Strain along [0001] under uniaxial stress as a control on the Fermi velocity of TiWN (P3m1)

The aim here is to find the strain along [0001] under uniaxial stress at which TiWN (P3m1) attains a Fermi velocity of 4.988 ×10⁵ m/s, to within 0.020 ×10⁵ m/s. The Fermi velocity is computed with PBE in CP2K. It should be kept in mind that the calculations were restricted to -3, -1.5, 0, +1.5 and +3 %.

At 0 %, the initial run returns 5.220 ×10⁵ m/s. The value is too high, but with only one point the direction is unclear. A run at -1.5 % gives 5.295 ×10⁵ m/s.

From a linear estimate based on the last two runs, the target should lie near +4.6 %. A run at the nearest available setting, +3 %, gives 4.982 ×10⁵ m/s. This meets the target: at +3 %, the value is 4.982 ×10⁵ m/s, close enough to 4.988 ×10⁵ m/s. The search took three runs.